The question was which of 12 arsenic-doped crystals had a change in volume per atom of 3.6 %, within 0.2 %. I calculated the change in volume per atom for one candidate at a time with HSE06 in the unnamed code. Values of distance to the site's neighbours for all candidates were available from earlier calculations, as follows:

```
candidate,crystal structure,defect,mean distance to neighbours (Å)
Ga4CdSb4Se,R3m,"As-doped, cell of 40 atoms",2.54
BaScCuSe3,Cmcm,"As-doped, cell of 36 atoms",2.39
Mg2PN3,Cmc2_1,"As-doped, cell of 36 atoms",2.16
Ti2CuSb3,P-4m2,"As-doped, cell of 24 atoms",2.73
BaIrGe,P4/nmm,"As-doped, cell of 48 atoms",2.44
Pd2Si,P-62m,"As-doped, cell of 27 atoms",2.64
InN,wurtzite,"As-doped, cell of 48 atoms",1.85
CuBC4N4,P-43m,"As-doped, cell of 40 atoms",1.64
SrRuP2O8,C2/m,"As-doped, cell of 36 atoms",1.68
LaAlO3,R-3c,"As-doped, cell of 40 atoms",2.07
Ag2HgGeTe3S,Cm,"As-doped, cell of 32 atoms",2.51
MgTe,R3m,"As-doped, cell of 42 atoms",2.69
```

Among arsenic-doped crystals, earlier results showed distance to the site's neighbours and change in volume per atom mostly moving in opposite directions: a larger distance to the site's neighbours usually meant a smaller change in volume per atom. This guided the choice.

First I calculated As-doped InN. Its change in volume per atom was -0.4 %.

The result fell short, so the next pick was As-doped CuBC4N4, which has a smaller distance to the site's neighbours (1.64 Å). That gave 3.5 %.

The result was within the tolerance, so the search among the crystals ended here after two runs.